**Which share of Cu replaced by Au brings In2Cu3Ag3 (Pmm2) to the desired density**

The question was at which share of Cu replaced by Au the density of In2Cu3Ag3 (Pmm2) comes to 12.4 g/cm³, within 0.2 g/cm³. I answered it by calculations with optB88-vdW in SIESTA 5.4.2. Runs are possible only at the following settings: 0, 33.3, 66.7 and 100 %.

The calculation at 33.3 %, the first of the series, gave 10.2 g/cm³.

The result is too low, but a single run cannot indicate the direction. A second run at 0 % gave 8.8 g/cm³.

A linear estimate based on the last two runs gives about 86 %, so I took the nearest available setting, 100 %. It gave 12.4 g/cm³.

As this is within the tolerance, no further runs were needed. The search took three runs in total.